The question is which biaxial strain in the (11-20) plane gives WMo6C7 (P-6m2) an in-plane stress of 13.5 GPa, within 1.0 GPa. It is answered by calculations with PBEsol, carried out in VASP 6.6.1. Calculations are available only at the following settings: -1.6, -0.8, +0.8 and +1.6 %.

The first setting tried is -0.8 %, and the value there is -6.7 GPa. As the result to date is too low, and because more stretching needs more tensile stress, the search moves to +0.8 %. This gives 6.5 GPa.

Drawing a straight line through the last two results gives about +1.65 % for the target. The run is made at +1.6 %, the nearest available setting, and yields 12.8 GPa. This is within the tolerance, and the search ends after three runs.